Solution: choosing the strain along [001] under uniaxial stress that gives Cd2SeS (P4/mmm) its wanted transverse strain

Sought is the strain along [001] under uniaxial stress that brings the transverse strain of Cd2SeS (P4/mmm) to 0.47 %, to within 0.04 %, as calculated with MACE-MPA-0 in MACE. Runs can be done only at -1.6, -0.8, +0.8 and +1.6 %.

Starting at -0.8 %, the result is 0.23 %. The value so far is too low. Since a crystal that is stretched in one direction usually shrinks across it, the next setting is -1.6 %, which gives 0.48 %. Since this lies within the tolerance of the target value, no further runs are needed. An interpolation between the runs puts exactly 0.47 % at about -1.568 %.